The aim is to find the pressure at which the minimum direct gap of ScAlMgO4 (R3m) reaches 5.18 eV, to within 0.01 eV. This is determined from calculations with SCAN in VASP. The crystal structures were relaxed beforehand with PBEsol. Runs can be carried out at 0, 2, 4 and 8 GPa, and nowhere in between.

At 0 GPa, the first calculation gives 5.04 eV. With the first result too low at an end of the range, only one side of the settings was left to try. Setting 2 GPa came next and yielded 5.11 eV. The last two runs, joined by a straight line, reach the target at approximately 4.0 GPa. The next run is therefore at 4 GPa, which gives 5.19 eV. That is close enough to the target of 5.18 eV, and the search stops after three runs.